**Biaxial strain in its plane and the film height of ReMoSe4 (single layer)**

For ReMoSe4 (single layer), the biaxial strain in its plane is varied until the film height lies within 0.01 Å of 3.51 Å. The film height at each setting is calculated with PBEsol in GPAW. Runs are available only at 0, +1, +2 and +3 %.

A first calculation at +3 % yields 3.46 Å.

The first result, obtained at the outermost setting, is under the target. All remaining settings therefore lie in one direction, and the next run, with +1 %, gives 3.55 Å.

The last two results, joined by a straight line, point to about +1.9 %. We run the nearest available setting, +2 %, and obtain 3.51 Å.

The search is complete after three runs, since this value is within the tolerance.